**A target minimum direct gap among crystals of space group I-4**

The target is a minimum direct gap of 2.276 eV, with a tolerance of 0.060 eV, among 12 crystals of space group I-4. Each candidate is calculated in turn with r2SCAN in GPAW.

The table below lists the formation energy of each candidate, taken from earlier calculations.

| candidate | formation energy (eV/atom) |
|---|---|
| AlGaAg2S4 | −0.79 |
| In2HgS4 | −0.64 |
| Ga4InN5 | −0.48 |
| LiGa2CuSe4 | −0.81 |
| Ga2HgS4 | −0.70 |
| Mg4HgTe5 | −0.89 |
| AlGaCdTe4 | −0.53 |
| InCu2BTe4 | −0.11 |
| SiSnPb2P4 | 0.02 |
| Li2ZnSnS4 | −1.07 |
| GeSnSe4 | −0.35 |
| Al2HgS4 | −1.02 |

Guided by earlier results for crystals of space group I-4, the search assumes that a higher formation energy mostly means a smaller minimum direct gap.

The first candidate is Ga4InN5, and its minimum direct gap comes out as 1.558 eV. With the result too low, LiGa2CuSe4 follows, having a lower formation energy of −0.81 eV/atom. It gives 1.340 eV. Contrary to the rule of thumb, LiGa2CuSe4 took the value further from the target. Clearly formation energy does not decide everything, and the search continues. With the result too low, Al2HgS4 follows, having a lower formation energy of −1.02 eV/atom. It gives 2.647 eV. A straight line through the last two results puts the target at a formation energy of about −0.96 eV/atom. Of the remaining candidates, Mg4HgTe5 comes nearest (−0.89 eV/atom), and it gives 2.235 eV. Here the search is complete. This is the crystal that matches 2.276 eV.